### Screening crystals that contain copper for a chosen formation energy

In this exercise, the formation energy of 12 crystals that contain copper is calculated candidate by candidate with PBEsol in Quantum ESPRESSO, until one is found at -1.79 eV/atom within 0.07 eV/atom. The mean nearest-neighbour distance of each candidate is known from earlier calculations and is listed in the following table.

```
candidate	mean nearest-neighbour distance (Å)
ScInCu2O4 (C2/m)	1.898
MgCu2GeSe4 (I-42m)	2.410
Al2Cu (I4/mcm)	2.508
CdCuSeS (Pmm2)	2.342
CoCuAg (P3m1)	2.530
Cu2Ge (Pnma)	2.545
Ga3CuAsPTe2 (I2_12_12_1)	2.447
YCuSO (R3m)	2.205
CsCu2Cl3 (Cmcm)	2.476
FeCoCuPd (Pmmm)	2.519
Cu3Pt (Cu3Au type)	2.589
Cu2Pt (I4/mmm)	2.506
```

For crystals that contain copper, earlier results indicate that the formation energy is mostly higher where the mean nearest-neighbour distance is larger. The choice of candidate is guided accordingly.

The first candidate is FeCoCuPd. Its formation energy comes out as 0.05 eV/atom. This is too high, so a crystal with a smaller mean nearest-neighbour distance is taken next: ScInCu2O4, with a mean nearest-neighbour distance of 1.898 Å. It gives -1.78 eV/atom. This meets the requirement, and the search is complete after two runs.